We search 10 crystals of space group P6_3/mmc for a maximum zone-centre phonon frequency without LO shift of 615 cm⁻¹ within 20 cm⁻¹, running PBE in GPAW 26.7.0 for one candidate after another. For all candidates, the mean atomic mass is known in advance:

```
candidate	mean atomic mass (u)
ScInS3	51.2
AlC	19.5
AuCl	116.2
Sn2SN2	59.5
RbCl	60.5
ScInO3	41.6
KMnI3	94.9
Pd	106.4
LiMgSn	50.0
ScInSe3	79.3
```

Among crystals of space group P6_3/mmc, a higher mean atomic mass has mostly gone with a lower maximum zone-centre phonon frequency without LO shift in earlier results. The search uses this to pick candidates. Starting with Pd, we obtain a maximum zone-centre phonon frequency without LO shift of 212 cm⁻¹. The result is below the target. We move to a lower mean atomic mass and try LiMgSn (50.0 u), which gives 277 cm⁻¹. Too low. The next candidate, AlC, has a lower mean atomic mass of 19.5 u and gives 655 cm⁻¹. Since the value is too high, we choose ScInO3, whose mean atomic mass is higher at 41.6 u. The result is 615 cm⁻¹. This is the crystal the search was looking for.